Finding the biaxial strain in the (0001) plane that gives BiFeO3 (R3c) its target volume per atom

We want the biaxial strain in the (0001) plane at which the volume per atom of BiFeO3 (R3c) comes to 13.00 Å³, give or take 0.02 Å³, and we are finding it with MACE-MPA-0 in MACE. We can carry out the calculations at -2.25, -1.5, -0.75 and 0 %, and at no other settings.

We started at 0 % and got 13.13 Å³. Our current value is too high, and stretching a crystal usually gives it more volume. That tells us which side to search, so the next setting was −0.75 %, giving 13.00 Å³. That result falls inside the tolerance, which completes the search.